The task is to find the biaxial strain in the (0001) plane at which the volume per atom of Ta3NbV2N6 (P321) reaches 10.43 Å³, within 0.03 Å³. PBEsol calculations in VASP provide the answer. The setup permits calculations at -1.6, -0.8, 0, +0.8 and +1.6 % and at no other settings.

The first run, at 0 %, gives 10.55 Å³. The current result is too high, and stretching a crystal usually gives it more volume. The search therefore tries -0.8 % next and obtains 10.42 Å³. The result lies within the tolerance, which ends the search after two runs. Between the calculated points, the value reaches exactly 10.43 Å³ at roughly -0.738 %.